Target volume per atom: 11.9 Å³, within 0.2 Å³. Candidates: 12 crystals that contain nickel. Calculated one by one, PBE, VASP.

Mean atomic mass for all candidates, known beforehand:

```
candidate   structure  mean atomic mass (u)
NiPdRu6Si4         Pm                    74
ErNi2Sn      P6_3/mmc                   101
Dy2Ti3Ni7       P-3m1                    73
LaNi4Pt          Cmmm                    95
Y3Ni3Sb4        I-43d                    93
PrHoNi2P4        Immm                    68
Al2Ni7Ge2       P-6m2                    55
Co3Ni20P6       Fm-3m                    53
NiRuSi3          I4mm                    49
Ti3Ni5P4           Pm                    47
MnNi9Pt2         Cmmm                    81
CoNiSiGe         P2_1                    55
```

Among crystals that contain nickel, earlier results link a higher mean atomic mass to a larger volume per atom in most cases. The choice follows this.

Began with Dy2Ti3Ni7, which gives 14.6 Å³.

Over target, so lower mean atomic mass next. Candidate CoNiSiGe, mean atomic mass 55 u. Result: 12.0 Å³.

This crystal is the one we wanted. Search done after two runs.